# Dependence of the band gap of NaH (rock salt) on volume per atom

At which volume per atom does the band gap of NaH (rock salt) equal 5.62 eV, within 0.01 eV? PBE0 calculations in VASP 6.6.1 are used to answer this. Runs are available at 13.655, 13.781, 14.527 and 15.399 Å³ and at no intermediate or further settings.

The run at 15.399 Å³ is the first and gives 5.40 eV. With the first run at the edge of the range giving too low a value, the search could only move in one direction. 13.781 Å³ was therefore used next and gave 5.63 eV. The result is within the tolerance, which ends the search. In total, two runs were needed.